The question is which of 12 arsenic-doped crystals that contain sulfur has a substitution energy of 2.935 eV, within 0.090 eV. The substitution energy is calculated with PBE in VASP, one candidate at a time.

Earlier calculations already give the change in volume per atom of every candidate. They are listed below.

| candidate | crystal structure | defect | change in volume (%) |
|---|---|---|---|
| Cd4Hg2Se5S | P3m1 | As-doped, cell of 36 atoms | −0.2 |
| ZnCdSeS | I2_12_12_1 | As-doped, cell of 32 atoms | 0.7 |
| NbSnS2 | P6_3/mmc | As-doped, cell of 32 atoms | −0.5 |
| ReMoTe2S2 | Imm2 | As-doped, cell of 24 atoms | −0.8 |
| Li5CuSO2 | P4/mmm | As-doped, cell of 36 atoms | 1.6 |
| Zn3Cd2SeS4 | R3m | As-doped, cell of 30 atoms | 0.9 |
| Zn6SeS5 | P3m1 | As-doped, cell of 48 atoms | 0.7 |
| Cd2SeS | P3m1 | As-doped, cell of 36 atoms | 0.6 |
| GaCuTeS | I2_12_12_1 | As-doped, cell of 32 atoms | 0.7 |
| Ca2ZrHfS6 | R3 | As-doped, cell of 30 atoms | 1.2 |
| Cd3SeS2 | P3m1 | As-doped, cell of 36 atoms | −0.2 |
| Ti2CS | P6_3/mmc | As-doped, cell of 32 atoms | 4.2 |

For arsenic-doped crystals that contain sulfur, earlier results show a higher substitution energy mostly in those with a larger change in volume per atom. The search follows this.

I started with As-doped ZnCdSeS. Its substitution energy comes out as 1.973 eV. That is too low, so the next candidate has a larger change in volume per atom: As-doped Li5CuSO2, at 1.6 %. It gives 3.106 eV. A straight line through the last two results puts the target at a change in volume per atom of about 1.5 %. Of those left, As-doped Ca2ZrHfS6 comes nearest (1.2 %), and it gives 2.566 eV. The search is done and did not find the crystal. Judging from the rule and the three runs made, it should have a change in volume per atom between 1.2 % and 1.6 %, and none of the candidates not yet tried lies between those values. Of what was computed, As-doped Li5CuSO2 came closest at 3.106 eV.